## Selecting crystals that contain zinc by their minimum direct gap: a worked example

Among 12 crystals that contain zinc, we look for a minimum direct gap of 3.5 eV with a tolerance of 0.1 eV. The minimum direct gap of each candidate is calculated with LDA (VWN) in FLEUR MaX-R8.1, one at a time. The crystal structures were relaxed beforehand with a different method, PBE. The mean atomic mass is known for all candidates and is given below.

| candidate | structure | mean atomic mass (u) |
|---|---|---|
| ZnBe3O4 | Amm2 | 20 |
| ZnS | wurtzite | 49 |
| ZnPbS2 | P3m1 | 84 |
| Sr2ZnMoO6 | Fm-3m | 43 |
| ZnCdSe2 | P-4m2 | 84 |
| Zn4Te3Se | P3m1 | 90 |
| MgZnIn4O8 | F-43m | 48 |
| ZnAlTlO4 | R3m | 52 |
| Zn2SeS | P-4m2 | 60 |
| Sc2ZnO4 | R3m | 31 |
| ZnBeS2 | I-42d | 35 |
| MgZnGa4O8 | F-43m | 35 |

To decide which candidate to try, we use what is known about crystals that contain zinc. Earlier results show that those with a higher mean atomic mass mostly have a smaller minimum direct gap.

Candidate 1 is Sc2ZnO4, with a calculated minimum direct gap of 2.8 eV. To raise the result, we choose a lower mean atomic mass. The candidate ZnBe3O4 (20 u) gives 3.5 eV. No further crystals need to be checked, because this result is within the tolerance. This crystal is the one that was looked for.